## Finding the pressure that gives AlH3 (R-3c) a set lattice parameter c

GPAW 26.7.0 calculations with PBE guide the search. The target is a lattice parameter c of 11.8322 Å for AlH3 (R-3c), within 0.0100 Å. We vary the pressure. We can run the calculation only at 0, 1.5, 3 and 4.5 GPa.

The first run, at 4.5 GPa, gives 11.6300 Å. Here pressure usually shortens the lattice parameters. Our result is too low, so 3 GPa is the sensible next step. It yields 11.6928 Å.

Fit a straight line to the last two points. It predicts the target at about -0.3 GPa. At 0 GPa, the nearest setting, we obtain 11.8267 Å. We are within the tolerance now, and the search stops after three runs.